Locating a crystal with a specified ionisation energy among films that contain oxygen

The aim is to find, among 15 films that contain oxygen, one with an ionisation energy of 4.305 eV within 0.100 eV. Candidates are calculated one by one using PBE in Quantum ESPRESSO 7.5.

For reference, the table below lists the mean nearest-neighbour distance of every candidate, taken from earlier calculations.

| candidate | crystal structure | film | mean nearest-neighbour distance (Å) |
|---|---|---|---|
| Cu3AgO2(0001) | R-3m | 12.3 Å | 1.9236 |
| SnO2(100) | rutile | 9.7 Å | 2.0570 |
| MgZn4CdO6(010) | Cm | 5.0 Å | 1.9298 |
| ZrTiO4(100) | C2/m | 10.3 Å | 1.9788 |
| Al2O3(100) | C2/m | 5.8 Å | 1.8020 |
| Sr2HfTiO6(100) | I4/m | 8.5 Å | 2.0572 |
| ZrO2(100) | I4_1/amd | 10.1 Å | 2.0292 |
| LaAuO2(11-20) | R-3m | 3.9 Å | 2.0655 |
| GeSnO4(100) | Pmn2_1 | 4.6 Å | 1.8225 |
| MgSnO3(0001) | R-3 | 14.3 Å | 2.0290 |
| Sr2HfO4(010) | Pbam | 10.3 Å | 2.1872 |
| Sc2Si2O7(110) | C2/m | 5.1 Å | 1.7172 |
| ZrSiO4(001) | I4_1/a | 10.6 Å | 1.7423 |
| SnPbO2(11-20) | R3m | 5.7 Å | 2.1550 |
| HfAl2PbO6(11-20) | P-3m1 | 5.2 Å | 1.9068 |

The choice of candidate is guided by earlier results for films that contain oxygen: in these, the mean nearest-neighbour distance and ionisation energy mostly move in opposite directions, so a larger mean nearest-neighbour distance points to a lower ionisation energy.

First, MgSnO3(0001) is calculated, giving 6.101 eV. The result lies above the target. We therefore move to a larger mean nearest-neighbour distance and try SnPbO2(11-20) (2.1550 Å), which gives 4.318 eV. The value is close enough to 4.305 eV, so this is the crystal required.